# Screening of crystals that contain phosphorus for a given minimum direct gap

This report covers a search among 15 crystals that contain phosphorus for a minimum direct gap of 5.095 eV within 0.200 eV. Each candidate is calculated separately with G0W0@PBEsol in VASP 6.6.1. All structures were first relaxed with PBEsol and then used as input.

For guidance, the mean atomic mass of each candidate is known and tabulated here.

| candidate | structure | mean atomic mass (u) |
|---|---|---|
| Al4SbAs2P | Pm | 51.3 |
| LiPN2 | I-42d | 16.5 |
| SrCaPI | Pmm2 | 71.4 |
| AlGaPN | Pmc2_1 | 35.4 |
| Ga3AsP2 | P3m1 | 57.7 |
| AlP | wurtzite | 29.0 |
| Al4SbAs2P | R3m | 51.3 |
| NaPN2 | I-42d | 20.5 |
| AlGa3As2P2 | P-4m2 | 56.0 |
| CaMg2P2 | P-3m1 | 30.1 |
| Al3InP4 | P-4m2 | 40.0 |
| GaInAsP | P3m1 | 72.6 |
| B6PN5 | R3 | 13.8 |
| AlP | zinc blende | 29.0 |
| BaNaP | P-62m | 63.8 |

In earlier results for crystals that contain phosphorus, mean atomic masses and minimum direct gaps mostly moved in opposite directions: a higher mean atomic mass, a smaller minimum direct gap. This trend guides the selection here. Ga3AsP2 is calculated first and gives 1.996 eV. The result is too low. AlP (wurtzite), with a lower mean atomic mass (29.0 u), follows and gives 3.326 eV. Too low. Moving to a lower mean atomic mass, B6PN5 (13.8 u) is calculated and yields 5.235 eV. The value agrees with 5.095 eV within tolerance, which identifies this crystal as the one being searched for.